Which of 10 crystals of the CdI2 type has an elastic constant C11 of 113.4 GPa, within 3.0 GPa? I calculate the elastic constant C11 one candidate at a time with PET-OMat-S+D3(BJ) in UPET.

Earlier calculations give the mean nearest-neighbour distance of each candidate:

| candidate | mean nearest-neighbour distance (Å) |
|---|---|
| SiS2 | 2.2996 |
| ZrS2 | 2.5574 |
| ZrSe2 | 2.6871 |
| HfSe2 | 2.6683 |
| HfS2 | 2.5372 |
| SnS2 | 2.5825 |
| VI2 | 2.8141 |
| SnSe2 | 2.7327 |
| VCl2 | 2.4712 |
| MgI2 | 2.9105 |

Guide for the choice: in earlier results for crystals of the CdI2 type, crystals with a larger mean nearest-neighbour distance have mostly had a lower elastic constant C11.

Starting with SiS2, I obtain 186.8 GPa.

Above the target, so the next candidate should have a larger mean nearest-neighbour distance. HfSe2, at 2.6683 Å, gives 123.7 GPa.

Drawing a straight line through the last two points, I expect the target at a mean nearest-neighbour distance of roughly 2.7285 Å. I pick SnSe2 (2.7327 Å) and get 107.9 GPa.

A linear estimate places the target at about 2.7103 Å in mean nearest-neighbour distance. Among the remaining crystals, ZrSe2 (2.6871 Å) is nearest. Its result is 111.7 GPa.

This crystal meets the target, which ends the search after four runs.